The aim is to find the pressure at which the maximum zone-centre phonon frequency without LO shift of KCl (rock salt) reaches 231.10 cm⁻¹, within 5.00 cm⁻¹. Calculations with PET-OMAD-S in UPET 0.3.1 are used to answer this. Calculations are available only at the settings 0, 2, 4 and 8 GPa.

Starting at 0 GPa, the calculation produces 134.81 cm⁻¹. The result of the first run, made at an end of the range, is too low. Only settings on one side are left, and 2 GPa comes next, giving 167.24 cm⁻¹. The last two results, joined by a straight line, point to about 5.9 GPa. Since the nearest available setting is 4 GPa, the next run is made there. It gives 191.92 cm⁻¹. From the last two runs, a linear estimate puts the target at roughly 7.2 GPa. At 8 GPa, the nearest setting available, the result is 228.37 cm⁻¹. The result falls within the tolerance, which ends the search after four runs.